# Search of crystals of two elements by maximum zone-centre phonon frequency without LO shift

We look for a crystal with a maximum zone-centre phonon frequency without LO shift of 565.1 cm⁻¹, allowing 20.0 cm⁻¹. There are 10 candidates, all crystals of two elements. The calculations use PET-MAD-S 1.6 in UPET, one candidate at a time. Each candidate has a known mean nearest-neighbour distance from earlier calculations. See the table.

\begin{tabular}{lrr}
\hline
candidate & structure & mean nearest-neighbour distance (Å) \\
\hline
CuBi & NiAs type & 2.71 \\
InPd5 & R32 & 2.79 \\
LaB2 & P6/mmm & 2.23 \\
ZrO2 & P4\_2/mnm & 2.11 \\
Si5Pb3 & Cm & 2.53 \\
Al2Pd & antifluorite & 2.56 \\
NbMo4 & Fmmm & 2.72 \\
SiGe & wurtzite & 2.40 \\
CdSe & wurtzite & 2.65 \\
Al2Sn & CdI2 type & 2.88 \\
\hline
\end{tabular}

The rule for crystals of two elements is simple. A larger mean nearest-neighbour distance mostly comes with a lower maximum zone-centre phonon frequency without LO shift. So mean nearest-neighbour distance guides the search.

First candidate: Si5Pb3. Result: 488.9 cm⁻¹. Too low. Next is SiGe, whose mean nearest-neighbour distance is smaller (2.40 Å). The result is 413.3 cm⁻¹. SiGe went the wrong way, against the rule of thumb. The mean nearest-neighbour distance alone does not decide the result. We continue. We need a smaller mean nearest-neighbour distance and take LaB2, with 2.23 Å. It returns 569.0 cm⁻¹. The result meets 565.1 cm⁻¹. This is the crystal we sought, found after three runs.